At which biaxial strain in the (0001) plane does the mean nearest-neighbour distance of Ga2In5As6P (R3m) reach 2.5854 Å, within 0.0010 Å? We answer this with calculations using SevenNet-0 in SevenNet 0.13.0. Only the settings -1.5, -0.75, 0, +0.75 and +1.5 % can be used for the runs, so we have to pick from this list.

For a start, we try 0 %, which gives 2.5796 Å.
So far the value is too low. Here some physics helps: stretching a crystal usually moves its atoms apart. Following that, we try +1.5 % and get 2.5898 Å.
Following a straight line through the last two runs, the target should be at about +0.85 %. So we try +0.75 %, the nearest available setting, and get 2.5847 Å.
This falls within the tolerance, so the search is finished.